So, for Mg2GeO4 (spinel): which share of Mg replaced by Zn brings its band gap to 6.438 eV, to within 0.100 eV? We'll work it out with G0W0@HSE06, using VASP 6.6.1. All structures had already been relaxed with PBEsol before these calculations. We can only run it at 0, 25, 50, 75 and 100 %, so those are the settings to pick from.

Starting at 100 %, we get 4.195 eV.

Too low on the first try, and that was at the end of the range, so there is nothing further in that direction. We go to 75 %, which comes out at 4.547 eV.

The last step helped but fell short. Going on to 50 %, we get 4.970 eV.

The last step went the right way but not far enough, so we go further, to 25 %. That gives 5.536 eV.

Right direction, not enough. Next we try 0 %, further along, and get 6.492 eV.

0 % works, giving 6.492 eV. We needed five runs to get there.

To hit 6.438 eV exactly, interpolation between the runs suggests about 1.4 %.